The task is to find the share of O replaced by S at which the lattice parameter c of NaO (P-62m) reaches 4.60 Å, within 0.04 Å. We answer this with PBEsol calculations in Quantum ESPRESSO 7.5. In this workflow the setting can take the values 0, 16.7, 66.7, 83.3 and 100 % and nothing in between.

We start at 0 % and obtain 4.45 Å. The first run used the setting at one end of the available range, and its result was too low. That leaves only the settings on one side, so the workflow moves on to 16.7 %, which gives 4.58 Å. This meets the target within the tolerance, and the search is complete after two runs.